# Finding the pressure that gives Ag (bcc) the wanted volume per atom

We want to find the pressure that brings the volume per atom of Ag (bcc) to 17.0 Å³, within 0.1 Å³. The volume per atom is calculated with r2SCAN, using VASP. The available settings are limited to 0, 2.5, 5, 7.5 and 10 GPa, and no runs are possible between or beyond them.

Starting at 0 GPa, the calculation gives 17.4 Å³. The value so far is too high. Since pressure lowers the volume per atom, the next run moves to 5 GPa, which gives 16.7 Å³.

The straight line through the last two points crosses the target at about 2.9 GPa. Running at 2.5 GPa, the closest available setting, gives 17.0 Å³. This is within the tolerance, so the search ends here after three runs.